### Determination of the pressure yielding a specified lattice parameter b for VCo2NiSi2 (Pmn2_1)

Calculations with PBE in VASP were used to find the pressure at which VCo2NiSi2 (Pmn2_1) attains a lattice parameter b of 5.633 Å, within 0.004 Å. The settings available for the runs are limited to 0, 2, 4 and 6 GPa.

The first run, at 0 GPa, gave 5.661 Å. The result up to this point was too high. This, together with the fact that pressure usually shortens the lattice parameters, led to 2 GPa being calculated next, and 5.632 Å was obtained. As this falls within the tolerance, no further settings were examined.